The aim here is to find the share of Al replaced by Cu at which Al (fcc) has a volume per atom of 16.2 Å³, within 0.2 Å³, using PBEsol calculations in the unnamed code. The permitted settings are fixed at 0, 25, 50, 75 and 100 %, and no other values can be requested.

Starting at 50 % gives a value of 13.0 Å³.

This is too low, and one run does not show which way to go, so a second run is made at 0 %. It gives 16.2 Å³.

As this falls within the tolerance, the search is complete after two runs.